**Selection from crystals that contain cadmium by shear modulus**

The aim is to identify, among 13 crystals that contain cadmium, one with a shear modulus of 38 GPa (within 1 GPa), calculating candidates one after another with MACE-MPA-0+D3(BJ) in MACE. The volume per atom of each candidate, known from earlier calculations, is listed in the following table.

| candidate | structure | volume per atom (Å³) |
|---|---|---|
| In2CdSe2S2 | C2 | 27.05 |
| Cd8Te6SeS | Pmm2 | 32.81 |
| Be3Cd3Se5S | P3m1 | 21.84 |
| ScInCdO4 | R3m | 13.94 |
| MgZnCd2Se4 | Cm | 26.64 |
| MgCdCl4 | P2/c | 23.15 |
| MgZn3CdSe5 | R3m | 24.60 |
| Cd3HgBr3Cl5 | Cm | 27.09 |
| ZnCdPbO4 | Pmma | 13.80 |
| CdO | zinc blende | 16.68 |
| Mg2Cd4SeS5 | P3m1 | 24.85 |
| ZnAl4CdO8 | F-43m | 10.07 |
| CdAg2SiTe4 | I-42m | 31.05 |

Among crystals that contain cadmium, a larger volume per atom has mostly gone with a lower shear modulus in earlier results, and the choice of candidates follows this trend. The first candidate is ZnAl4CdO8, with a calculated shear modulus of 77 GPa. Too high. A crystal with a larger volume per atom is chosen, Mg2Cd4SeS5 (24.85 Å³), and gives 13 GPa. Next, CdO is chosen, since its volume per atom of 16.68 Å³ lies nearest to 19.08 Å³, where a straight line through the last two results meets the target. It gives 14 GPa. Since the value falls short, a candidate with a smaller volume per atom comes next. That is ZnCdPbO4 (13.80 Å³), which gives 38 GPa. This matches 38 GPa within the tolerance, and the search ends with this crystal.